Locating the thickness of a film with (101) faces that yields the required ionisation energy in BaSrCl4 (P4/mmm)

To find the thickness of a film with (101) faces giving BaSrCl4 (P4/mmm) an ionisation energy of 6.963 eV (tolerance 0.002 eV), a series of PBEsol+D3 calculations was carried out in SIESTA. The settings open to calculation are limited to 4.1, 8.2, 12.3 and 16.3 Å.

At 16.3 Å, the first calculation gives 6.967 eV. With the first result too high at an end of the range, only one side of the settings was left to try. Setting 8.2 Å came next and yielded 6.898 eV. The target lies between the results at 8.2 Å and 16.3 Å, so the next run is at 12.3 Å, between the two. It gives 6.962 eV. The result is within the tolerance, and no further runs are needed.